Among 12 films that contain indium, we look for a surface energy of 1.04 J/m², to within 0.05 J/m², running PBE in Quantum ESPRESSO for one candidate after another.

Earlier calculations give the mean nearest-neighbour distance of each candidate:

```
candidate        crystal structure    film  mean nearest-neighbour distance (Å)
TiIn(11-20)                WC type   9.3 Å                                 2.81
AlInSbAs(11-20)                R3m   6.6 Å                                 2.57
CsInI2(10-10)                P-3m1  17.9 Å                                 3.50
GaInO3(100)                   C2/m  12.9 Å                                 1.93
AlIn4P5(11-20)                 R3m   4.1 Å                                 2.45
AlInSe3(10-10)                 R32   5.9 Å                                 2.43
In2Ni(101)                  I4/mcm  10.5 Å                                 2.64
Al2InN3(110)                Cmc2_1   9.8 Å                                 1.91
In2O3(0001)                   R-3c   9.8 Å                                 2.10
ScInN2(010)                   Cmmm   4.6 Å                                 2.20
AlIn2N3(100)                Cmc2_1  10.3 Å                                 1.98
InTe(001)                rock salt  18.9 Å                                 3.10
```

The choice is guided by earlier results for films that contain indium: where the mean nearest-neighbour distance is larger, the surface energy is mostly lower.

Starting with ScInN2(010) gives 0.89 J/m².

Too low. Turning to a smaller mean nearest-neighbour distance, the next candidate is In2O3(0001) (2.10 Å), which gives 1.04 J/m².

Target reached: In2O3(0001) gives 1.04 J/m², close enough to 1.04 J/m², after two runs in all.